At which pressure does the lattice parameter b of B4As2PN (Pmm2) reach 6.43 Å, within 0.04 Å? I answer this with GFN1-xTB calculations in tblite. The settings I can compute are limited to 0, 1.5, 3, 4.5 and 6 GPa.

My first run is at 0 GPa. It gives 6.70 Å.

Result so far: too high. It is known that pressure usually shortens the lattice parameters, which points to 3 GPa. That run gives 6.22 Å.

Drawing a straight line through the last two results puts the target near 1.7 GPa. At 1.5 GPa, the nearest setting, I obtain 6.41 Å.

That is within the tolerance, so the search ends here.